Calculations with PBEsol in VASP 6.6.1 were used to find the share of Zn replaced by Mg at which the lattice parameter a of Zn4CdTe5 (Cm) came to 7.683 Å, to within 0.020 Å. Runs were available for 0, 37.5, 50, 75 and 100 %, and only for these.

Starting at 0 %, the calculation returned 7.516 Å.

The value from the first run was too low. That run had used an extreme setting, so all remaining settings lay on one side of it, and 37.5 % came next, giving 7.691 Å. This lay close enough to 7.683 Å, and the search was ended after two runs.